This section follows a search through 10 crystals that contain magnesium for a band gap of 0.80 eV, with a tolerance of 0.08 eV, where each candidate was calculated in turn with PBE+D3 in CP2K. The crystal structures used here had been relaxed beforehand with PBEsol.

Known values of the mean atomic mass for all candidates are collected in the following table.

| candidate | mean atomic mass (u) |
|---|---|
| Mg2ZnO3 (C2/m) | 27.00 |
| MgZnO2 (P-4m2) | 30.42 |
| MgZn4CdTe6 (C2) | 96.99 |
| MgSb2 (P2_1/m) | 89.27 |
| MgZn3O4 (Cm) | 35.56 |
| Mg3Zn5Se4S4 (Pm) | 52.75 |
| Mg2ZnCdO4 (Cm) | 36.30 |
| Mg2Zn2CdO5 (R3m) | 37.18 |
| MgZnO2 (C2/m) | 30.42 |
| MgSiO3 (C2/c) | 20.08 |

Earlier results for crystals that contain magnesium show that those with a higher mean atomic mass mostly have a smaller band gap, and this guided the choice of candidates.

Starting with Mg2Zn2CdO5, the calculation yields 0.69 eV.

Being too low, the result leads to MgZn3O4, a candidate with a lower mean atomic mass of 35.56 u. Its calculation gives 1.30 eV.

Since the result lies above the target, the next candidate has a higher mean atomic mass. It is Mg2ZnCdO4, at 36.30 u, and it gives 0.78 eV.

The value is close enough to 0.80 eV to identify this crystal as the one sought, after three runs.